Finding the strain along [001] under uniaxial stress at which the transverse strain of GaIn4Sb5 (Imm2) is -0.359 %, within 0.090 %, took several PET-OMAD-S calculations in UPET 0.3.1, which I describe below. The settings open to us are -2.4, -1.2, +1.2 and +2.4 %, and no other values can be run.

To begin with I tried -2.4 %, which gave 0.895 %.

Since the value was too high and a crystal that is stretched in one direction usually shrinks across it, the sensible next step was -1.2 %. It gave 0.447 %.

The last two runs, joined by a straight line, point to about +1.0 %. I ran the nearest setting available, +1.2 %, which came out at -0.412 %.

Since this lies within the tolerance, the search was complete after three runs.